The question is at which biaxial strain in the (001) plane the mean nearest-neighbour distance of TaNb2WC4 (Pmm2) reaches 2.249 Å, within 0.002 Å. Calculations with MACE-MPA-0 in MACE answer it. Calculations can be performed at 0, +1.5, +3 and +4.5 % and at no other setting.

The first setting is 0 %. It yields 2.237 Å. The current value is too low. It is known that stretching a crystal usually moves its atoms apart. The next setting is chosen on that basis. The run uses +3 %. It gives 2.261 Å.

By a straight line through the last two points, the target lies near +1.5 %. +1.5 % is the nearest setting available. It yields 2.249 Å. This matches the target of 2.249 Å closely enough. The search ends.

The table below lists all runs described above, in the order in which they were made.

| strain (%) | mean nearest-neighbour distance (Å) |
|---|---|
| 0 | 2.237 |
| 3 | 2.261 |
| 1.5 | 2.249 |